Which of 14 crystals that contain gallium has a band gap of 0.424 eV, within 0.100 eV? The band gap is calculated with PBE in FLEUR, one candidate at a time. For every candidate, the mean atomic mass is known in advance:

```
candidate    structure  mean atomic mass (u)
Y3GaN4           P-43m                  49.1
Ga2In2SbAs3       Amm2                  89.5
MgMn6Ga3As3      P-6m2                  60.6
GaIn2Sb3         I-4m2                 110.8
LiGa2Au        Heusler                  85.8
ZnGa2Se4           I-4                  74.4
Al2GaSb3          P3m1                  81.5
KGaF4            I-4m2                  30.8
Sc3GaN4           R-3m                  32.6
ScGaO3        P6_3/mmc                  32.5
LaGa2BiO6           R3                  58.3
Ga5InAsP5         P3m1                  57.8
Ga3AlN4             Cm                  36.5
GaAg3Au3Sb         R3m                 138.3
```

In earlier results for crystals that contain gallium, crystals with a higher mean atomic mass mostly show a smaller band gap, and the candidates are chosen accordingly.

The search begins with GaAg3Au3Sb, which gives 0.000 eV.

Too low. Next comes GaIn2Sb3, whose mean atomic mass is lower at 110.8 u, and it gives 0.000 eV.

Since the result is too low, Ga2In2SbAs3 is chosen for its lower mean atomic mass (89.5 u). It gives 0.000 eV.

Al2GaSb3 follows, as its mean atomic mass of 81.5 u is lower and the last result was too low. The result is 0.377 eV.

That value lies within the tolerance, and the search among crystals ends here after four runs.